Screening of crystals that contain tellurium with respect to mean nearest-neighbour distance

Which of 15 crystals that contain tellurium has a mean nearest-neighbour distance of 2.5976 Å, within 0.0200 Å, was determined by calculating the mean nearest-neighbour distance of the candidates one by one with PBE+D3(BJ) in VASP 6.6.1. Values of the mean atomic mass, available for all candidates beforehand, are collected below.

| candidate | structure | mean atomic mass (u) |
|---|---|---|
| WMoTe4 | Pmn2_1 | 131.70 |
| NbMoTe2Se2 | Pm | 100.33 |
| SiSnTe2S2 | Pm | 77.69 |
| Bi2Sb2Te3S3 | R3m | 114.05 |
| Sc4Bi2Te8Se | Cm | 113.17 |
| Ga6In6Te2Se9S | P31m | 87.72 |
| HfTeS | P2_1/m | 112.72 |
| IrTe2 | C2/m | 149.14 |
| TiWTe2Se2 | P3m1 | 107.47 |
| Zr4Te3S5 | Pm | 75.67 |
| ScBiTeSe2 | R3m | 107.90 |
| SbTe | P-3m1 | 124.68 |
| TaMo3TeS7 | Cm | 68.40 |
| Hf3V2Te10 | P-3m1 | 127.56 |
| Mo2TeSeS2 | Cm | 77.10 |

Among crystals that contain tellurium, a higher mean atomic mass has been found in earlier results to go mostly with a larger mean nearest-neighbour distance, and the selection was guided accordingly.

For IrTe2, the first candidate, the mean nearest-neighbour distance was calculated as 2.6308 Å. The result lay above the target. Accordingly, a candidate with a lower mean atomic mass was selected, namely WMoTe4 (131.70 u), which gave 2.7382 Å. Contrary to expectation, the value obtained for WMoTe4 lies further from the target, showing that the mean atomic mass alone does not govern the outcome. The search was continued. As the value was too high, HfTeS was taken next because of its lower mean atomic mass of 112.72 u. A value of 2.6393 Å was obtained. Fitting a straight line to the last two results pointed to a mean atomic mass of about 104.72 u. Next was TiWTe2Se2, with 107.47 u, the nearest available. Result: 2.6098 Å. Since this result lies within the tolerance, the search was concluded with this crystal.